In this exercise we ask at which biaxial strain in the (0001) plane the band gap of SiP2O7 (P6_3/m) reaches 7.949 eV, within 0.010 eV. We answer it with HSE06@PBE calculations in GPAW. Before these calculations, the crystal structures had been relaxed with PBEsol. Only the settings -1, 0, +1 and +2 % are open to us, so we work with these.

We start at 0 %. The result is 8.129 eV.

Too high so far. To see which way the value moves, we make a second run at -1 %, which gives 8.204 eV.

A straight line through the last two runs reaches the target at about +2.4 %. The nearest available setting is +2 %, and it gives 7.950 eV.

The result falls within the tolerance, so the search is finished after three runs.